What share of Hg replaced by Cd gives RbHg4As3 (P4/mmm) the wanted density

Target for RbHg4As3 (P4/mmm): a density of 7.388 g/cm³, within 0.100 g/cm³. I vary the share of Hg replaced by Cd and calculate each setting with PBE in VASP. My calculations are restricted to 0, 25, 50, 75 and 100 %, so the answer has to come from those runs.

The first setting I try is 50 %. Result: 7.128 g/cm³. Too low. With a single run I cannot tell the direction, so I make a second run at 100 %, which gives 5.625 g/cm³.

The last step went the wrong way. At 25 %, on the opposite side, I get 7.729 g/cm³. I end the search without a match. 7.388 g/cm³ lies between the results for 25 % and 50 %, which are neighbours, yet both miss by more than the tolerance. 50 % comes nearest with 7.128 g/cm³. Interpolating linearly between them, I would expect 7.388 g/cm³ at about 39 %.

I list the runs above again in the table, in the order in which they were made.

```
share replaced (%),density (g/cm³)
50,7.128
100,5.625
25,7.729
```